### Finding the strain along [0001] under uniaxial stress that gives La2O3 (P-3m1) the wanted uniaxial stress

For La2O3 (P-3m1), we search for the strain along [0001] under uniaxial stress that gives a uniaxial stress of 1.6 GPa, with a tolerance of 0.2 GPa. The calculations use PET-OMat-S+D3(BJ) in UPET. Calculations are limited to this set: -2, -1, +1 and +2 %.

Starting at -2 %, we obtain -1.7 GPa. A value that is too low has to be corrected, and because more stretching needs more tensile stress, the correction means going to +1 %. That run gives 0.8 GPa.

The linear estimate from the last two runs is about +2.0 %. At +2 %, the nearest available setting, we get 1.7 GPa. The run at +2 % gives 1.7 GPa, which is within tolerance. The search took three runs.